At which strain along [010] under uniaxial stress does the density of HfTiTaVSi8 (Cm) reach 6.515 g/cm³, within 0.004 g/cm³? We answer this with calculations using MACE-MPA-0 in MACE. Runs are available at -1, 0, +1 and +2 % and at no other settings.

To begin, we try +2 %. The result is 6.427 g/cm³. A value that is too low can be corrected with some basic physics: stretching a crystal usually lowers its density. So we move to 0 %. This gives 6.485 g/cm³. A straight line through the last two runs reaches the target at about −1.0 %. The nearest available setting is −1 %, which gives 6.513 g/cm³. This result is close enough to the target, so the search stops after three runs.